The question is at which biaxial strain in the (0001) plane the minimum direct gap of MoTeSe (P-6m2) reaches 0.652 eV, within 0.020 eV. This can be answered with calculations using optB88-vdW in Quantum ESPRESSO 7.5. The atomic positions and cell shapes were taken from a prior rev-vdW-DF2 relaxation. Runs can be set up at -2, -1, 0, +1 and +2 %, but not at any setting other than these.

Starting at 0 %, the calculation gives 0.544 eV. Since the result is too low and a single run cannot tell the direction, I checked +1 % as well. The result there is 0.452 eV.

A linear estimate based on the last two runs suggests −1.2 %. The closest setting is −1 %, and the calculation there gives 0.648 eV. That counts as a match for the target, and the search is finished after three runs.